Among sheets that contain silicon: which crystal has the ionisation energy we need

Which of 8 sheets that contain silicon has an ionisation energy of 6.62 eV, within 0.03 eV? We calculate the ionisation energy with rVV10 in the unnamed plane-wave code, one candidate at a time.

From earlier calculations, each candidate has a known band gap. The table collects them.

```
candidate           form  band gap (eV)
SiTe2           2 layers           0.83
SiS2            3 layers           1.34
Cr2SiGeSe6  single layer           0.88
SiSbTe3         2 layers           0.70
Cr2SiGeTe6  single layer           0.41
CrSiTe3         3 layers           0.54
SiBiTe3     single layer           1.32
SiP             2 layers           1.34
```

Earlier results for sheets that contain silicon link the two properties: a larger band gap mostly comes with a higher ionisation energy. This holds for sheets that contain silicon, and we use it to guide the choice.

The first candidate is SiSbTe3. Its ionisation energy comes out as 4.99 eV. This is too low, so we go to a crystal with a larger band gap. That is SiS2, with 1.34 eV. Its result is 6.61 eV. That is close enough to 6.62 eV. This crystal is the one we wanted.